**Finding the biaxial strain in the (001) plane that gives MnFe2Ni3 (P2/m) the wanted net spin moment per atom**

The question here is at which biaxial strain in the (001) plane the net spin moment per atom of MnFe2Ni3 (P2/m) reaches 1.45 μB, within 0.01 μB. I answer it with calculations using PBEsol in GPAW 26.7.0. Runs are possible only at the following settings: -2, -1, 0, +1 and +2 %.

I start at 0 %, which gives 1.42 μB. Too low so far. Since a single run gives no direction, a second one follows at +2 %, with 1.51 μB.

Linearly, the last two runs point to about +0.7 %. The run at +1 %, as close as the settings allow, gives 1.45 μB. This lies within the tolerance of the target, so the search ends here.